The task is to find which of 16 crystals that contain tantalum has a density of 7.6 g/cm³, within 0.4 g/cm³. The density is computed with PBEsol in VASP 6.6.1, one candidate at a time. For each candidate the mean atomic mass is known in advance. The values are as follows.

```
candidate	structure	mean atomic mass (u)
TaGeSn2O8	Pmm2	51.6
Ta2Co3IrRu2	C2/m	116.6
Ba3Ta2NiO9	P-3m1	65.1
Ta2NbMoC2	P3m1	95.8
HfTiTa2Nb2C6	P3m1	70.5
HfTa2NbN4	P3m1	86.2
TaNbN2	C2/m	75.5
TiTaCo5Ru	Pmm2	78.1
Ta4NbP5	P-6m2	97.2
Ta2W3C2N3	P3m1	97.9
TaSbO5	Pmmm	54.7
TaSn2BiO6	Fm-3m	72.3
Ta2Co	I4/mcm	140.3
KLiTa2Se6	R3	88.2
TiTaNb2Cu4	P4mm	83.6
ZrTa2Nb3N6	Cm	68.0
```

Among crystals that contain tantalum, a higher mean atomic mass has mostly gone with a higher density in earlier results, and this guides which candidate to try next.

Run 1: HfTa2NbN4, giving 13.4 g/cm³. Too high. We move to a crystal with a lower mean atomic mass, namely TaGeSn2O8 (51.6 u), which gives 7.7 g/cm³. This is close enough to the target, and the search among the candidates ends here after two runs.